One candidate at a time, the minimum direct gap of 13 crystals that contain iodine is calculated with PBE+D3(BJ) in GPAW 26.7.0 until one comes to 1.991 eV within 0.070 eV.

The formation energy of each candidate, from earlier calculations, is listed below.

| candidate | structure | formation energy (eV/atom) |
|---|---|---|
| ZrHfI8 | P2 | -1.26 |
| ScAgI4 | P2/m | -1.18 |
| Ca4AsI5 | I4/mmm | -1.71 |
| YSbI6 | R3 | -1.23 |
| Ca4BiI5 | I4/mmm | -1.61 |
| CdHgI4 | P-4m2 | -0.73 |
| Zn2PI | R3m | -0.36 |
| CaMgPI | R3m | -1.27 |
| LiBiI4 | C2/m | -1.03 |
| YIO | P4/nmm | -2.97 |
| ZrZnI6 | R3 | -1.08 |
| HfTiI8 | P2 | -1.16 |
| CaB2I8 | P-3m1 | -0.58 |

Among crystals that contain iodine, a higher formation energy has mostly gone with a smaller minimum direct gap in earlier results. The choice follows this. First comes ZrZnI6. Its minimum direct gap is 1.458 eV. That is too low. The next candidate has a lower formation energy: Ca4BiI5 (-1.61 eV/atom), which gives 1.690 eV. The last result is too low, so a crystal with a lower formation energy comes next: Ca4AsI5, at -1.71 eV/atom. It gives 1.929 eV. This crystal is the one sought, and the search ends.